Which of 11 crystals that contain tin has a volume per atom of 23.5 Å³, within 0.2 Å³, was determined by calculating the volume per atom of the candidates one by one with rVV10 in the unnamed plane-wave code.

The table below summarizes the mean atomic mass of the candidates, which was known prior to the search.

| candidate | structure | mean atomic mass (u) |
|---|---|---|
| NbSnSe2S2 | P-3m1 | 72 |
| CdSn5Se6 | Cmm2 | 98 |
| ZnGeSn2O4 | Pm | 55 |
| SnS2 | P6_3mc | 61 |
| Ge3SnTeSe3 | Pm | 88 |
| CdSnSe2 | P4mm | 97 |
| SnS | Cmcm | 75 |
| W2Sn2TeSeS6 | P3m1 | 84 |
| SnPbCl4 | P4/nmm | 78 |
| GeSnSeS | Pm | 76 |
| WSn3Se4S4 | P-6m2 | 82 |

The choice of the next candidate was based on earlier results for crystals that contain tin, according to which a higher mean atomic mass is mostly accompanied by a larger volume per atom.

1. The calculation for SnPbCl4, chosen as the first candidate, yielded 26.8 Å³.
2. As the value was too high, SnS2 was taken next because of its lower mean atomic mass of 61 u. A value of 23.7 Å³ was obtained.

Agreement within the tolerance was thereby obtained, and the search among the crystals was ended after two runs.